The volume per atom of Zn2SeS (P3m1) should come to 20.938 Å³, within 0.030 Å³. Runs with PBEsol in Quantum ESPRESSO search for the biaxial strain in the (0001) plane that gives it. The only available settings are -0.8, 0, +0.8 and +1.6 %.

Starting at 0 % gives 20.708 Å³. The value so far is too low. Since stretching a crystal usually gives it more volume, the next run uses +0.8 %, which gives 20.936 Å³. This meets the target of 20.938 Å³ within tolerance, and no further runs are needed.